### A crystal with a chosen density among crystals of space group P3m1 that contain oxygen

Using PBEsol in SIESTA 5.4.2, the density was calculated for one candidate at a time, to find which of 10 crystals of space group P3m1 that contain oxygen reaches 5.8 g/cm³, within 0.1 g/cm³.

For each candidate the mean atomic mass is already known. It is listed here.

```
candidate  mean atomic mass (u)
Si3GeO8                    23.7
Zn5NiO6                    40.1
ZnCoSeO                    54.8
MgZn2CdO4                  41.4
MgZnO2                     30.4
Zn2CdO3                    48.5
MgZnCd2O4                  47.3
Si2GeSnO8                  31.3
Hf2SiGeO8                  48.8
YScO3                      36.4
```

For crystals of space group P3m1 that contain oxygen, previous calculations suggest a simple rule: where the mean atomic mass is higher, the density is mostly higher. The next candidate is picked accordingly. A first calculation for MgZn2CdO4 yields a density of 5.4 g/cm³. That is too low, so a crystal with a higher mean atomic mass comes next: MgZnCd2O4, with a mean atomic mass of 47.3 u. It gives 5.6 g/cm³. A linear estimate from the last two results points to a mean atomic mass near 53.2 u. The closest remaining candidate is ZnCoSeO, at 54.8 u, which yields 5.7 g/cm³. This crystal is the one we were looking for, so the search stops here.